### Mean nearest-neighbour distance of CdGeP2 (I-42d) as a function of share of P replaced by As

At which share of P replaced by As does CdGeP2 (I-42d) have a mean nearest-neighbour distance of 2.48 Å, within 0.01 Å? To be answered by HISS calculations in the unnamed code. Runs are available only at 0, 25, 50, 75 and 100 %.

Initial setting 25 %, result 2.39 Å. To see which way to go from a value that is too low, run at 0 %. It gives 2.38 Å. The last step went the wrong way, so the next run is at 75 %. It gives 2.42 Å. Still short of the target. Further on at 100 % gives 2.48 Å. This is within the tolerance around the target of 2.48 Å, so the search ends here after four runs.